The question for TiC (rock salt) is at which strain along [001] under uniaxial stress its density reaches 5.098 g/cm³, within 0.004 g/cm³. We are answering it with GFN1-xTB calculations in tblite. Runs are only possible at -2, -1, 0, +1 and +2 %.

First up is the run at 0 %, which gives 5.073 g/cm³. So far the result is too low. Since stretching a crystal usually lowers its density, we moved to -2 % next, and that gave 5.117 g/cm³. A linear estimate from the last two runs points to about -1.1 %. The nearest available setting is -1 %, and it gives 5.096 g/cm³. That result falls inside the tolerance, which completes the search.